We seek the strain along [100] under uniaxial stress at which Ba2In2O5 (Ima2) attains a uniaxial stress of -0.985 GPa to within 0.200 GPa, determining it through PBEsol calculations in VASP. Because runs can be performed only at -2, -1, +1 and +2 %, the discussion that follows is confined to these settings.

A calculation at +1 % provides the starting value of 0.876 GPa. The result so far was too high, and since more stretching needs more tensile stress, the next run used -2 %, which gave -1.774 GPa. Drawing a straight line through the last two points suggests roughly -1.1 %, so the run is made at the nearest setting, -1 %, which yields -0.884 GPa. This value is within the tolerance of the target, so no further runs were needed, and the search was complete after three runs.